Goal: find the biaxial strain in the (0001) plane that brings the density of TiMnO3 (R3c) to 4.698 g/cm³ within 0.006 g/cm³, using rigid-ion Morse calculations in LAMMPS 22 Jul 2025. Only the following settings can be run: -2.25, -1.5, -0.75 and 0 %.

Starting point: −1.5 %, with a result of 4.743 g/cm³. Status: the value is too high. From physics, stretching a crystal usually lowers its density. I therefore ran 0 % next, which returned 4.658 g/cm³. The straight line through the last two results meets the target at about −0.71 %. At −0.75 %, the closest setting, the result is 4.700 g/cm³. This value is acceptable, and I stopped the search.